At which pressure does the band gap of Y2PF3 (Cmmm) reach 0.805 eV, within 0.006 eV? Calculations with PBEsol in FLEUR MaX-R8.1 answer this. All calculations use crystal structures relaxed previously with r2SCAN. Runs are available only at 0, 2, 4 and 6 GPa.

The first run, at 0 GPa, gives 0.880 eV.

The starting setting lay at the limit of the range, and its value exceeded the target. All remaining candidates lay on one side of it. 2 GPa was tried next and gave 0.847 eV.

By a straight line through the two latest values, the target lies at about 4.5 GPa. At 4 GPa, the nearest setting, the result is 0.805 eV.

The value is close enough to the target, so no further run is needed. The search took three runs.